This section describes a search for the biaxial strain in the (100) plane that brings the in-plane stress of Cd3Pt3SnSb (Pm) to 0.919 GPa, with a tolerance of 0.200 GPa. All runs use PBE in VASP. The available settings are limited to -2, -1, +1 and +2 %, and no runs are possible at other values.

At -1 %, a value of -0.929 GPa is obtained in the first run. The value obtained so far is too low. Since more stretching needs more tensile stress, the next run is made with +1 %, which gives 0.880 GPa. The search is complete after two runs: the setting +1 % gives 0.880 GPa, which meets the target of 0.919 GPa.